**Target volume per atom for W3MoSi8 (P2/m): search over the strain along [001] under uniaxial stress**

At which strain along [001] under uniaxial stress does the volume per atom of W3MoSi8 (P2/m) reach 13.72 Å³, within 0.01 Å³? We answer this with PET-OMat-S calculations in UPET 0.3.1. Only the settings 0, +0.8, +1.6 and +2.4 % can be used.

A first calculation at 0 % yields 13.65 Å³.

The current result is too low. It is known that stretching a crystal usually gives it more volume. This points to +1.6 %, which gives 13.79 Å³.

From a straight line through the last two points, the target lies at about +0.80 %. The run at +0.8 % gives 13.72 Å³.

That is close enough to 13.72 Å³. No further runs are needed.